Which of 14 crystals of 5 elements has an effective electron mass of 0.20 mₑ, within 0.03 mₑ? The effective electron mass is calculated with PBEsol in Quantum ESPRESSO 7.5, one candidate at a time.

The table below lists the candidates together with their minimum direct gap, as obtained in earlier calculations.

| candidate | structure | minimum direct gap (eV) |
|---|---|---|
| BaCaZrHfO6 | Pmmm | 3.470 |
| KNaTaNbO6 | Pmmm | 1.885 |
| RbBe2BO3F2 | R32 | 6.097 |
| KSrSiO3F | P-6m2 | 2.967 |
| Zn2Cd2TeSeS2 | Amm2 | 0.549 |
| Al4Cu2AsPSe4 | C222 | 0.770 |
| CsRbInAgF6 | F-43m | 1.753 |
| Al2Ga4SbAs4P | C2 | 0.563 |
| ZrHfSn2Pb4O12 | Amm2 | 2.429 |
| BaMgHfTiO6 | Pmmm | 2.305 |
| Ba4ZrTiSn2O12 | I4/mmm | 2.164 |
| Y2Sc2GaInN6 | C2 | 1.453 |
| Li4ZrTiSi2O10 | P4mm | 3.573 |
| K2Li8NbSbO10 | P1 | 3.623 |

The choice of candidates is guided by a trend seen in earlier results for crystals of 5 elements, in which a larger minimum direct gap is mostly accompanied by a larger effective electron mass.

The first calculation, for CsRbInAgF6, yields 0.44 mₑ.

Too high, then. Moving to a smaller minimum direct gap leads to Al4Cu2AsPSe4 (0.770 eV), for which the calculation returns 0.18 mₑ.

With this value close to 0.20 mₑ, the search has found its crystal after two runs.